### Selecting from crystals that contain silicon by minimum direct gap

Among 15 crystals that contain silicon, one with a minimum direct gap of 6.4 eV, within 0.2 eV, is sought. Candidates are calculated one at a time with MS2 in GPAW. The structures used here had earlier been relaxed with PBE.

Already available for each candidate is its mean atomic mass, as follows.

```
candidate        mean atomic mass (u)
K2CdSiSe4 (I-4)                    67
ZrHfSi2O8 (I-4)                    38
CaSc2Si2 (P4mm)                    37
FeSi (P2_13)                       42
Si3Ge3N8 (P-6)                     30
Si3SnO8 (Immm)                     28
SiPbC2 (I-42d)                     65
SiSnC2 (I-42d)                     43
GeSiC2 (I-42d)                     31
SiO2 (P3_221)                      20
GeSiC2 (P-4m2)                     31
TiSiO4 (Cmmm)                      23
SiGeO4 (Cmmm)                      27
SiO2 (P6_422)                      20
SiPbC2 (P-4m2)                     65
```

Within crystals that contain silicon, mean atomic mass and minimum direct gap mostly move in opposite directions in earlier results, with a higher mean atomic mass giving a smaller minimum direct gap. This guides which candidate comes next.

First up is ZrHfSi2O8, with a result of 4.8 eV.

Since the value is too low, TiSiO4 follows, with its lower mean atomic mass of 23 u. The result is 1.5 eV.

With TiSiO4, the result moves away from the target despite its mean atomic mass. The rule of thumb is only a guide, and the search continues. Since the value is too low, SiO2 (P3_221) follows, with its lower mean atomic mass of 20 u. The result is 6.4 eV.

It is therefore the crystal that was sought, and no further candidates need checking.